Locating the strain along [0001] under uniaxial stress that gives GaInP2 (P3m1) a chosen band gap

Calculations with PBEsol, run in VASP, are used to find the strain along [0001] under uniaxial stress at which GaInP2 (P3m1) has a band gap of 0.523 eV to within 0.005 eV. Only the following settings can be calculated: -1, 0, +1 and +2 %.

Starting at 0 % gives 0.607 eV.

As the value is too high and the direction is not yet known, the next run is at +2 %. It yields 0.525 eV. This is within the tolerance, so the search ends.